# Identifying a crystal with a set effective hole mass among crystals of four elements

The aim is an effective hole mass of 2.18 mₑ (within 0.07 mₑ) among 14 crystals of four elements. optB86b-vdW calculations in VASP treat one candidate at a time. Geometry relaxation had been carried out with PBEsol before these calculations.

The table below lists the band gap of each candidate, known from earlier calculations.

```
candidate    structure  band gap (eV)
ZrHf2Pb3O9        Amm2           2.70
Zr2TiPb3O9          Pm           2.57
Sr2ZrSnO6         C2/m           4.02
LaLuAl2O6        I-42m           3.91
Zn2Cd2Te3Se         C2           0.78
KCaLuH6          P-6m2           2.05
YScAlN3           I4mm           0.36
YScInN3           I4mm           0.64
BaHfGa2O6        I-42m           2.75
ZrTiPb2O6         I4/m           2.09
Al2GaInO6           Cm           2.80
La2ScAlO6       P4/mmm           2.97
HfSi2GeO8           Pm           2.01
KLuMgH6           P3m1           1.57
```

Earlier results for crystals of four elements indicate that those with a larger band gap mostly have a larger effective hole mass, which is used to guide the search.

The calculation for ZrTiPb2O6 comes first and returns 0.67 mₑ.

Since the value is too low, Sr2ZrSnO6 is tried next, having a larger band gap of 4.02 eV. It yields 2.15 mₑ.

Matching the target of 2.18 mₑ, this crystal is the one sought, found after two runs.